Our aim is a formation energy of −0.54 eV/atom for Ge2As2O (Cmc2_1), within 0.04 eV/atom. The setting to vary is the share of Ge replaced by Ti, and each run is a PBE calculation in VASP. Runs can be done at 0, 25, 50, 75 and 100 %, but not at any setting in between or beyond.

We start at 0 % and get −0.38 eV/atom. The value from the first run, taken at one end of the settings, is too high. Settings on one side are all that is left to try. Next comes 25 %, giving −0.51 eV/atom. That meets the target of −0.54 eV/atom. The search is complete after two runs.